For TiSiC2 (R3m) I looked for the strain along [1-100] under uniaxial stress that gives a volume per atom of 12.064 Å³, accepting a deviation of up to 0.010 Å³. The calculations were done with PET-OMat-S in UPET. For this check, calculations are possible at -1, 0, +1 and +2 % only, and I cannot add intermediate settings.

At +1 % the result is 11.993 Å³.

Status: the value is too low. From physics, stretching a crystal usually gives it more volume. I therefore ran +2 % next, which returned 12.058 Å³. This value is acceptable, and I stopped the search.